Out of 12 crystals that contain palladium, we want the one with a Debye temperature of 297.2 K, within 3.0 K. Calculations use EAM in LAMMPS and treat one candidate at a time. The mean atomic mass is already known for every candidate and is listed below.

| candidate | structure | mean atomic mass (u) |
|---|---|---|
| Co2Cu4PdPt | P4mm | 84 |
| Co5NiPd | Cm | 66 |
| Fe3Ni7PdPt | Pmmm | 73 |
| NiPd | Imma | 83 |
| NiPd | P-3m1 | 83 |
| CoNiPd | P-6m2 | 75 |
| Fe2CoPd | Pmmm | 69 |
| Fe7PdPt8 | Cmmm | 129 |
| Ni3Pd | P-6m2 | 71 |
| Ni2PdPt | P4/mmm | 105 |
| Ag2AuPd | Pmm2 | 130 |
| Fe3Pd | P-6m2 | 68 |

Among crystals that contain palladium, a higher mean atomic mass has so far mostly gone with a lower Debye temperature. This guides the choice of the next candidate. We start with Co5NiPd and obtain 359.9 K. That is too high, so the next candidate has a higher mean atomic mass: Ni2PdPt, with 105 u. It gives 289.8 K. As the value falls short of the target, the next candidate is chosen with a lower mean atomic mass. This is Co2Cu4PdPt (84 u), which yields 295.5 K. We have found the crystal we were looking for, after three runs.